Sought is the thickness of a film with (110) faces at which HgTe (zinc blende) has a minimum direct gap of 0.257 eV, within 0.020 eV. Calculations with PBE in VASP are used. Runs are restricted to 7.1, 9.4, 11.8 and 14.1 Å, and no other settings can be used.

A first run is made at 9.4 Å, giving 0.653 eV.

Since the result is too high and one run does not show the direction, 14.1 Å is tried next. The result is 0.257 eV. This is within the tolerance, and the search ends.